For Zr2HfTiO8 (C222), we look for the share of O replaced by S at which the lattice parameter a equals 7.0205 Å within 0.0300 Å. Each run uses rMS-RPBEl in VASP. The calculations cover only the settings 0, 25, 75 and 100 %.

At 25 %, the starting point, the calculation yields 6.3801 Å. We are below the target but cannot yet tell which way to move, so we calculate at 0 % as well. This gives 5.6046 Å. The step takes us further from the target, so we reverse direction and calculate at 100 %. This gives 7.0956 Å. The results at 25 % and 100 % bracket the target. We therefore calculate at 75 %, between them, and find 7.0324 Å. This meets the target 7.0205 Å within the tolerance and ends the search after four runs.